Finding the number of layers that gives MoTe2 (P6_3/mmc) the band gap we want

To find the number of layers at which the band gap of MoTe2 (P6_3/mmc) comes to 0.82 eV (within 0.02 eV), I did a series of rev-vdW-DF2 calculations with VASP. Runs are possible at 1, 2, 3 and 4 layers and at no setting in between.

The run at 1 layer came first, with 1.13 eV. After the first result came back too high at an end of the range, the search could only go one way. 3 layers was next in line and returned 0.83 eV. That was close enough, so the search ended after two runs.